# Finding the biaxial strain in the (0001) plane that gives WMo3S8 (P-6m2) a target band gap

The task was to determine at which biaxial strain in the (0001) plane WMo3S8 (P-6m2) has a band gap of 0.827 eV to within 0.006 eV. I answered it with PBE runs in CP2K. The geometries come from a prior relaxation with PBE+D3(BJ). Calculations can be carried out at -2, -1, 0, +1 and +2 % and at no other setting.

At 0 %, the first result was 0.793 eV. With the value too low and only one run done, I chose -1 % as a probe. It gave 0.816 eV.

The value moved the right way, but not enough. The next run, at -2 %, gave 0.844 eV. This search stops without a setting that meets the tolerance. The target of 0.827 eV falls between the results of the adjacent settings -2 % and -1 %, and neither is close enough. The best available is -1 %, which gave 0.816 eV. A linear estimate between them places the target at about -1.4 %.